We searched for the number of layers at which WSe2 (P6_3/mmc) had an ionisation energy of 5.108 eV, allowing a deviation of 0.010 eV. All runs used LDA in PySCF. As a first step, done beforehand, the crystal structures had been relaxed with PBE+D3(BJ). We restricted ourselves to 1, 2, 3 and 4 layers, because no calculations could be carried out at any other setting.

We began with a run at 2 layers, which gave 4.972 eV.

The value was below the target, but a single run did not show the direction to move in. We tried 3 layers next and got 4.873 eV.

Because the last step went the wrong way, we turned around and tried 1 layer. The result was 5.111 eV.

This was within the tolerance, so the search stopped here.

For reference, every run from the steps above is collected here in the order it was carried out.

```
layers  ionisation energy (eV)
2                        4.972
3                        4.873
1                        5.111
```